Screening crystals of space group R-3 that contain oxygen for a target minimum direct gap

Aim: among 9 crystals of space group R-3 that contain oxygen, find one with a minimum direct gap of 4.27 eV, within 0.09 eV. Candidates are calculated one by one with r2SCANh in the unnamed code. Before these calculations, the crystal structures had been relaxed with PBE. Below, the mean atomic mass of each candidate, known in advance.

| candidate | mean atomic mass (u) |
|---|---|
| Li2TaAsO6 | 36.57 |
| Li2TaVO6 | 34.18 |
| ZnSnO3 | 46.42 |
| MgSnO3 | 38.20 |
| Li2TaPO6 | 32.18 |
| MgTiO3 | 24.03 |
| MgGeO3 | 28.99 |
| Li2TaNbO6 | 38.37 |
| Li2TaSbO6 | 41.26 |

Among crystals of space group R-3 that contain oxygen, those whose mean atomic mass is higher have mostly shown a smaller minimum direct gap in earlier results. The search uses this as a guide.

Starting with MgTiO3, the calculated minimum direct gap is 4.93 eV.

The result is too high. Next comes MgGeO3, whose mean atomic mass is higher (28.99 u). It gives 5.38 eV.

Moving away from the target, MgGeO3 shows that mean atomic mass is not the only factor. The search goes on. To come down, the next choice is MgSnO3, whose mean atomic mass of 38.20 u is higher. It gives 4.22 eV.

That matches the target of 4.27 eV, so this is the crystal sought, found after three runs.